At what number of layers does the electron affinity of CdI2 (P-3m1) come to 3.941 eV? A result within 0.010 eV is accepted, and each run is made with PBE+D3(BJ) in VASP. Calculations can be carried out at the following settings only: 1, 2, 3 and 4 layers.

The first run, at 1 layer, gives 3.848 eV. The value from the first run, made at a limiting setting, is too low. The search is thus confined to one side, and 2 layers is tried next, giving 3.946 eV. This is within the tolerance, and the search is ended.